We have 10 crystals of space group R-3m that contain selenium and want the one with a volume per atom of 25.58 Å³, allowing 0.40 Å³. The volume per atom is calculated with r2SCAN in VASP for one candidate at a time. Each candidate comes with a known mean atomic mass, shown in this table.

```
candidate,mean atomic mass (u)
Ba2SeS,96
Mg2SeS,40
HfSn3Se4S4,82
Mg4SnSe3S2,52
GeSb2Te2Se2,104
Sn2Se3S,84
LuTlSe2,134
NaSbSe2,76
LiSbSe2,72
Sn5Te3Se2,113
```

We pick candidates with one trend in mind. In earlier results for crystals of space group R-3m that contain selenium, a higher mean atomic mass mostly came with a larger volume per atom. Our first run is for Mg4SnSe3S2, which gives 20.64 Å³. We need a higher result, which points to a higher mean atomic mass. HfSn3Se4S4, with 82 u, gives 25.33 Å³. This is within the tolerance, so this crystal is the one we were looking for.